Screening of crystals that contain tin for a target transverse speed of sound

Target: a transverse speed of sound of 1.477 km/s within 0.040 km/s, among 8 crystals that contain tin. Each candidate was calculated individually with PET-MAD-S 1.6+D3(BJ) using UPET 0.3.1.

The candidates and their mean nearest-neighbour distances, as obtained in earlier calculations, are as follows.

```
candidate                   mean nearest-neighbour distance (Å)
TiSnO3 (P4mm)                                            1.9430
CsRbSnCl6 (F-43m)                                        2.7058
SiGeSn2O8 (Cmmm)                                         1.8553
CsSnCl3 (cubic perovskite)                               2.9975
Cs2SnF6 (Fm-3m)                                          2.2536
GeSnTe4 (I-4)                                            2.6247
MgSnPbBr6 (P312)                                         2.7651
Ti2SnPbO6 (I4mm)                                         1.9629
```

The choice of candidates relied on earlier results for crystals that contain tin, in which the transverse speed of sound is mostly lower where the mean nearest-neighbour distance is larger.

Starting with Cs2SnF6, the transverse speed of sound comes out as 2.059 km/s. Too high. Moving to a larger mean nearest-neighbour distance, the next candidate is GeSnTe4 (2.6247 Å), which yields 1.457 km/s. This crystal is the one sought, and the search ends after two runs.